### Finding the biaxial strain in the (001) plane that gives MgCu2SiS4 (I-42m) a chosen minimum direct gap

We want to know at which biaxial strain in the (001) plane the minimum direct gap of MgCu2SiS4 (I-42m) reaches 2.10 eV, within 0.01 eV. We answer this with r2SCAN+D3(BJ) calculations in the unnamed plane-wave code. Runs are available at 0, +0.75, +1.5 and +2.25 % and at no other settings.

The search opens with a run at +1.5 %, which gives 2.14 eV. The result is higher than wanted. Which way to move is not yet known from one run, so the next calculation is at 0 %. It gives 2.21 eV. A straight line through the last two runs reaches the target at about +2.36 %. The nearest available setting is +2.25 %, which gives 2.10 eV. With this result inside the tolerance, we stop after three runs.

All runs discussed so far are collected in the following table, in the order they were carried out.

```
strain (%)  minimum direct gap (eV)
1.5                            2.14
0                              2.21
2.25                           2.10
```